### Protocol: setting the mean nearest-neighbour distance of YHg (CsCl type) through the biaxial strain in the (001) plane

The aim of this experiment is to find the biaxial strain in the (001) plane at which YHg (CsCl type) has a mean nearest-neighbour distance of 3.1949 Å, with a tolerance of 0.0020 Å. The runs use r2SCAN in VASP 6.6.1. Calculations are available only at the following settings: -2, -1, 0, +1 and +2 %.

Run 1 is made at 0 %. It gives 3.2098 Å. The present result is too high, and stretching a crystal usually moves its atoms apart. This points to −2 % as the next setting. There the value comes out at 3.1960 Å. This value satisfies the tolerance, so the protocol stops at this point.